Objective: the pressure at which LiI (rock salt) has a maximum zone-centre phonon frequency without LO shift of 204.16 cm⁻¹, to within 2.00 cm⁻¹. Method: PBEsol as implemented in VASP. Calculations are available only at the following settings: 0, 0.5, 1 and 2 GPa.

At 0 GPa, the initial calculation yields 161.34 cm⁻¹.
With the first result, obtained at the end of the range, lying below the target, the remaining candidates all lie on one side. 1 GPa follows and yields 184.78 cm⁻¹.
A straight line through the last two runs reaches the target at about 1.83 GPa. The nearest available setting, 2 GPa, gives 203.61 cm⁻¹.
This agrees with the target within the tolerance. The search ends after three runs.